### Target density of states near the Fermi level for YNb3C3 (P-6m2): search over the biaxial strain in the (0001) plane

Sought is the biaxial strain in the (0001) plane at which YNb3C3 (P-6m2) has a density of states near the Fermi level of 0.74 states/eV per atom (within 0.03 states/eV per atom). Calculations with WC in SIESTA are used for this. All structures had been relaxed beforehand, with PBE. Runs can be performed at the following settings only: -3, -1.5, 0, +1.5 and +3 %.

At +3 %, a value of 1.09 states/eV per atom is found in the first run.

Too high a value was returned by the first run, made at an extreme setting. This left settings on a single side, of which 0 % was taken next. It gave 0.76 states/eV per atom. The result lies close enough to the target, and no further runs are needed. In total, two runs were made.